Among 13 films that contain aluminium, a crystal with an ionisation energy of 7.102 eV within 0.080 eV is sought. The candidates are calculated one after another with LDA in VASP. The geometries used here had been obtained beforehand by relaxation with PBEsol. As a starting point, the band gap of each candidate, as determined in earlier calculations, is shown below.

| candidate | crystal structure | film | band gap (eV) |
|---|---|---|---|
| Al3GaIn2N6(10-10) | – | 9 Å, In at the surface | 1.21 |
| Al4GaAs5(100) | I-4 | 18.0 Å | 0.62 |
| AlIn2AsP2(11-20) | P3m1 | 6.1 Å | 0.50 |
| ScAl2InN4(11-20) | P3m1 | 5.0 Å | 1.16 |
| AlPS4(100) | I-4 | 5.5 Å | 2.72 |
| Al3AsP2(11-20) | P3m1 | 7.8 Å | 1.18 |
| AlNO4(100) | P2_1 | 11.6 Å | 1.78 |
| AlGaIn2P4(010) | Cm | 10.0 Å | 1.34 |
| AlIn2As3(010) | Imm2 | 6.3 Å | 0.35 |
| AlInSbAs(11-20) | R3m | 4.3 Å | 1.47 |
| Al2AsP(100) | Pmn2_1 | 7.9 Å | 1.17 |
| AlGaO3(100) | C2/m | 5.8 Å | 3.05 |
| ScAlN2(11-20) | P3m1 | 6.7 Å | 2.25 |

Among films that contain aluminium, a larger band gap has been found in earlier results to go mostly with a higher ionisation energy, and the selection was guided accordingly. The first crystal examined is AlIn2AsP2(11-20), and its ionisation energy is 5.481 eV. The value is too low, and ScAlN2(11-20), having a larger band gap of 2.25 eV, is therefore examined. It gives 4.709 eV. The result for ScAlN2(11-20) moved away from the target, contrary to the rule of thumb, so the band gap alone does not decide the outcome. The search is nevertheless continued. To raise the result, a crystal with a larger band gap is selected: AlGaO3(100) (3.05 eV). Its calculation yields 7.170 eV. The search ends with AlGaO3(100), whose value of 7.170 eV satisfies the target, after three runs.